### Searching crystals that contain silicon for a wanted formation energy

Task: which of 16 crystals that contain silicon has a formation energy of -2.900 eV/atom, within 0.100 eV/atom? We calculate the formation energy with PBE+U in VASP, one candidate at a time. The table below lists the known mean atomic mass of each candidate.

\begin{tabular}{lr}
\hline
candidate & mean atomic mass (u) \\
\hline
Gd3CuSi2 (Pnma) & 99 \\
GdNi9Si4 (I4/mcm) & 57 \\
BaFe2Si2O8 (P-3c1) & 33 \\
GdSiNO2 (P6\_3/mcm) & 46 \\
Na4Eu2SiAs4 (Cc) & 66 \\
Eu2GaOs5Si8 (I4/mmm) & 97 \\
VCu2SiO5 (P2\_1) & 32 \\
Eu2Tb3Si3B (P6\_3/mcm) & 97 \\
KCoSi3O8 (P-1) & 24 \\
LiVSiO4 (Cmcm) & 21 \\
MnCdSi2O6 (C2/c) & 32 \\
Eu2CoSi2O7 (P-42\_1m) & 44 \\
NaCrSi2O6 (C2/c) & 23 \\
Gd2W3Si4 (P2\_1/c) & 109 \\
Eu6Ni16Si7 (Fm-3m) & 71 \\
FeNi3Si2O8 (Pmc2\_1) & 30 \\
\hline
\end{tabular}

Which candidate comes next? For crystals that contain silicon, earlier results help. A higher mean atomic mass there mostly means a higher formation energy.

First we calculate GdSiNO2. Its formation energy is -1.799 eV/atom. The result is too high. Next comes a crystal with a lower mean atomic mass. We take LiVSiO4 (21 u) and get -2.848 eV/atom. The search ends here, after two runs. This is the crystal we looked for.